### Setting the density of Sc3Al2InN6 (Cm) by varying the biaxial strain in the (001) plane

Our question concerns Sc3Al2InN6 (Cm): which biaxial strain in the (001) plane yields a density of 5.249 g/cm³ within 0.010 g/cm³? We proceed by running PBEsol calculations in the unnamed plane-wave code. Calculations are available only at -1.5, -0.75, 0, +0.75 and +1.5 %, so the answer has to be one of these settings.

The search opens with a run at +1.5 %, which gives 5.009 g/cm³. With the value too low, the relevant fact is that stretching a crystal usually lowers its density. Accordingly the next run uses +0.75 %, giving 5.068 g/cm³. Fitting a straight line to the last two runs puts the target at about -1.55 %. We take -1.5 %, as close as we can get, and find 5.252 g/cm³. Since this is within the tolerance of the target value, the search is complete after three runs.